The task was to find the biaxial strain in the (10-10) plane at which the band gap of SiO2 (P6_222) reached 6.223 eV, within 0.003 eV. This was determined with SCAN calculations in VASP. The structures were not relaxed in these runs. They had been relaxed earlier with r2SCAN. No runs could be made outside the settings -2, -1, 0, +1 and +2 %.

At 0 %, the initial run yielded 6.197 eV. Too low. A further run at −2 % was made to establish the direction and returned 6.231 eV. With the target between the values at −2 % and 0 %, −1 % was chosen next, giving 6.224 eV. The result met the target of 6.223 eV within the tolerance, so no further runs were made.

A complete log of the runs, in order of execution, follows.

```json
[
  {"strain (%)": 0, "band gap (eV)": 6.197},
  {"strain (%)": -2, "band gap (eV)": 6.231},
  {"strain (%)": -1, "band gap (eV)": 6.224}
]
```